This search covers 11 crystals that contain cadmium. The target is an elastic constant C12 of 26.23 GPa, within 2.00 GPa, and each candidate gets its own PET-OMat-S run in UPET. Earlier calculations give the volume per atom of each candidate. They are listed below.

\begin{tabular}{lr}
\hline
candidate & volume per atom (Å³) \\
\hline
CdCo2O3 (I-4m2) & 13.7 \\
Al2Cd (CdI2 type) & 18.7 \\
LaCd2Ge2 (P-3m1) & 25.4 \\
Cd6TeSe5 (P3m1) & 30.9 \\
Mg2Cd4SeS5 (P3m1) & 25.8 \\
TaCd3 (Cu3Au type) & 19.9 \\
CdHg4S5 (P3m1) & 26.8 \\
MgCd4Te4Se (R3m) & 34.6 \\
MgCdCu2O4 (R3m) & 13.0 \\
Mg2Cd3SeS4 (R3m) & 25.6 \\
Mg2Cd3TeS4 (I-4m2) & 26.7 \\
\hline
\end{tabular}

Among crystals that contain cadmium, volume per atom and elastic constant C12 mostly move in opposite directions: a larger volume per atom tends to mean a lower elastic constant C12. This guides our choice.

The search begins with Cd6TeSe5. The result is 33.15 GPa. Too high. Next is MgCd4Te4Se, whose volume per atom is larger, at 34.6 Å³. The result is 27.52 GPa. MgCd4Te4Se meets the target with 27.52 GPa. The search took two runs.